## A search over crystals of space group Cm for a set minimum direct gap

Which crystal has a minimum direct gap of 1.025 eV, within 0.100 eV? There are 12 crystals of space group Cm to choose from. We calculate the minimum direct gap for one at a time, with mBJ in VASP 6.6.1. Structure relaxation was done earlier, with PBE. Each candidate comes with a known mean atomic mass, shown in the table.

```
candidate    mean atomic mass (u)
Ga6PN5                      43.28
Al2GaIn2Sb5                 96.21
ScAl4InN6                   29.31
Rb6AlTlO6                   60.01
TaNbS5                      62.02
CdSnO3                      55.82
Al5Sb2As2P                  55.92
VGaSb4O10                   47.98
YAl4GaN6                    29.22
Cd3TeSeS                    95.98
In2SiGeO7                   40.21
AlGaInAs3                   72.72
```

Earlier results for crystals of space group Cm show that those with a higher mean atomic mass mostly have a smaller minimum direct gap. We use this to choose the next candidate.

Start with Al5Sb2As2P. Its minimum direct gap is 1.540 eV. We are too high. A crystal with a higher mean atomic mass should help. TaNbS5 has 62.02 u and gives 1.043 eV. This crystal meets the target of 1.025 eV. We stop after two runs.